Among 9 crystals that contain aluminium, we seek one with a band gap of 3.74 eV, allowing a deviation of 0.20 eV. Each candidate is calculated separately with G0W0@PBE, using VASP 6.6.1. The crystal structures used here had already been relaxed with PBE before these calculations were run. The known mean atomic masses of the candidates are given in the table that follows.

| candidate | structure | mean atomic mass (u) |
|---|---|---|
| GaAl3N4 | P-43m | 26 |
| ScAl3O6 | P-3m1 | 22 |
| YAl2InO6 | R3 | 35 |
| Al2InSb3 | P3m1 | 89 |
| AlGaBAs3 | P3m1 | 55 |
| Sc2AlBiO6 | R3 | 42 |
| YAlIn2N4 | Cm | 50 |
| Sc2AlGaO6 | Cm | 28 |
| ScAlN2 | C2/m | 25 |

The choice of candidates followed a trend seen in earlier results for crystals that contain aluminium, where a higher mean atomic mass mostly comes with a smaller band gap. For Sc2AlGaO6, the first crystal tried, the result is 5.39 eV. Since the value lies above the target, the search moves to a higher mean atomic mass and takes Sc2AlBiO6 (42 u), which yields 3.70 eV. This crystal is the one that was looked for, and the search stopped here.